Using M06-SX in VASP, we calculate the band gap of 8 crystals that contain tellurium one at a time until one comes to 3.424 eV, within 0.040 eV. We took the crystal structures as relaxed beforehand with r2SCAN.

For every candidate we already know the mean atomic mass, given in the following table.

| candidate | mean atomic mass (u) |
|---|---|
| TlAgTe (P-6m2) | 146.6 |
| TeO3 (R-3c) | 43.9 |
| TlAgTe (Pnma) | 146.6 |
| Zn3CdTe2Se2 (P3m1) | 90.2 |
| TlAgTe (Cmcm) | 146.6 |
| MgZn3Te2Se2 (P3m1) | 79.2 |
| TlAgTe (P4/nmm) | 146.6 |
| Zn3HgTe2Se2 (P3m1) | 101.2 |

Earlier results for crystals that contain tellurium show that those with a higher mean atomic mass mostly have a smaller band gap, and we use this to guide the choice.

We start with TlAgTe (Pnma), which gives 1.157 eV. That is too low, so next comes a crystal with a lower mean atomic mass: TeO3, whose mean atomic mass is 43.9 u. It gives 3.400 eV. This crystal meets the target of 3.424 eV within the tolerance, which ends the search after two runs.